### Selecting by maximum zone-centre phonon frequency without LO shift from a set of crystals that contain gallium

We look for a crystal with a maximum zone-centre phonon frequency without LO shift of 335.9 cm⁻¹, give or take 10.0 cm⁻¹, among 10 crystals that contain gallium. The calculations use r2SCAN+D3(BJ) in the unnamed code and are done for one candidate at a time. Before the search, we gather the volume per atom of each candidate from earlier calculations into a table.

| candidate | structure | volume per atom (Å³) |
|---|---|---|
| GaAlN2 | P-4m2 | 10.793 |
| GaS | P6_3/mmc | 21.558 |
| GaCuO2 | P6_3/mmc | 10.771 |
| MgGa2Se4 | R-3m | 23.948 |
| GaS | C2/m | 21.748 |
| Ga2AsP | R3m | 21.166 |
| GaPSe2S2 | C2 | 23.931 |
| GaAlP2 | R3m | 20.435 |
| LaGaO3 | R-3c | 11.681 |
| GaInO3 | Cmc2_1 | 12.322 |

Since earlier results for crystals that contain gallium show the maximum zone-centre phonon frequency without LO shift mostly falling as the volume per atom rises, we choose candidates with this in mind.

For the first candidate, GaCuO2, we obtain a maximum zone-centre phonon frequency without LO shift of 776.9 cm⁻¹.

Too high. We therefore choose MgGa2Se4, whose volume per atom is larger (23.948 Å³), and find 330.6 cm⁻¹.

This crystal meets the requirement, and we stop here after two runs.